## Pressure required for a target band gap in RbPbI2Br (Pmmm)

The question considered is which pressure brings the band gap of RbPbI2Br (Pmmm) to 1.65 eV, with a tolerance of 0.08 eV. It is answered by PBE+D3(BJ) calculations in SIESTA. Calculations are available only at the following settings: 0, 2, 4 and 8 GPa.

The first run, at 0 GPa, gives 2.01 eV. A value that is too high at the outermost setting leaves only one direction open. This was the outcome of the first run, and the search continued with 4 GPa, which gave 1.17 eV. A linear estimate from the last two results places the target near 1.7 GPa. The closest setting, 2 GPa, gives 1.61 eV. As the result falls within the tolerance, the search is complete.